Among 10 crystals that contain germanium, the aim is one with a minimum direct gap of 2.58 eV, give or take 0.10 eV. The minimum direct gap is calculated with r2SCAN in VASP for one candidate after another. These values rest on structures that had already been relaxed with a different method, PBEsol.

Each candidate comes with a known mean atomic mass, shown in the following table.

| candidate | structure | mean atomic mass (u) |
|---|---|---|
| SiGeO4 | P321 | 27.45 |
| CsNaGeBr6 | F-43m | 78.66 |
| Si4Ge | R3m | 36.99 |
| Si3Ge5 | Pm | 55.93 |
| GeO2 | P4_32_12 | 34.88 |
| HfGeO4 | F-43m | 52.52 |
| PtGeO3 | Cc | 63.14 |
| Si5GeC6 | P3m1 | 23.76 |
| ZnGeSn2O6 | R3 | 47.14 |
| Ca4GeBr4 | P-43m | 61.40 |

Guided by earlier results for crystals that contain germanium, the search relies on the finding that those with a higher mean atomic mass mostly show a smaller minimum direct gap. The search starts with GeO2, which gives 3.87 eV. Too high, then. Next is ZnGeSn2O6, whose mean atomic mass of 47.14 u is higher, and it yields 2.59 eV. This crystal fits, and the search ends here.